Our question is which of 13 crystals that contain magnesium has a formation energy equal to −2.160 eV/atom, within a tolerance of 0.050 eV/atom. We answer it by calculating one candidate at a time, with MACE-MPA-0+D3(BJ) in MACE 0.3.16. For every candidate the mean atomic mass is already known, as listed in the following table.

```
candidate    structure  mean atomic mass (u)
MgSiO3             R32                  20.1
MgH2O2           P-3m1                  11.7
Mg3Zn3Se5O         R32                  56.7
Mg3Zn2Se5       I4/mmm                  59.9
MgIn2SiO6        P-6m2                  37.8
MgSn3O4           P4mm                  55.6
Mg2Zn3O5          C2/m                  32.5
MgZnSn2O6           R3                  42.3
YbMg2Sb2         P-3m1                  93.0
MgIn4CdO8        F-43m                  51.7
Mg3SeS2          P-3m1                  36.0
Mg2Zn3Cd3O8         Pm                  44.4
MgZnCdO3        Cmc2_1                  41.7
```

To choose among the candidates, we can draw on earlier results for crystals that contain magnesium. In these, crystals with a higher mean atomic mass mostly have a higher formation energy.

Our starting candidate is YbMg2Sb2, whose formation energy is found to be −0.710 eV/atom. We are above the target, so we look for a lower mean atomic mass. The choice falls on MgZnSn2O6, with 42.3 u, which gives −2.053 eV/atom. A linear estimate from the last two results suggests a mean atomic mass of roughly 38.3 u. Among those left, MgIn2SiO6 is the nearest, at 37.8 u. Its result is −2.148 eV/atom. Its value matches the target of −2.160 eV/atom within the tolerance, so this crystal is the one we sought.